The density of NiPdGe2 (P2_1/m) as a function of strain along [001] under uniaxial stress

I now ask what strain along [001] under uniaxial stress brings the density of NiPdGe2 (P2_1/m) to 8.89 g/cm³, allowing a tolerance of 0.01 g/cm³. To find out, I carried out a series of HSE06 calculations in the unnamed code. The available data are limited to the settings -3.6, -2.4, -1.2 and 0 %.

At 0 %, the starting point, the result is 8.81 g/cm³. The search has so far produced a value that is too low. As stretching a crystal usually lowers its density, the setting to try next is -1.2 %. Its result is 8.84 g/cm³. Drawing a straight line through the two most recent points, I expect the target at about -3.2 %. The nearest setting I can use is -3.6 %, giving 8.89 g/cm³. With this result inside the tolerance, no further runs are needed. The search took three runs.